## Biaxial strain in the (001) plane as a means of setting the band gap of MgO (rock salt)

At which biaxial strain in the (001) plane does the band gap of MgO (rock salt) come to 4.636 eV, within 0.020 eV? This question is addressed by PBEsol+D3(BJ) calculations performed with GPAW 26.7.0. The settings considered here are limited to -1.6, -0.8, 0, +0.8 and +1.6 %.

An initial run at 0 % yields 4.885 eV. The value is too high. Since one run alone does not show which way to proceed, a further run is made at +1.6 %, which yields 4.635 eV. This value meets the target within the tolerance, and no further calculations are required. The interpolated setting for exactly 4.636 eV is approximately +1.594 %.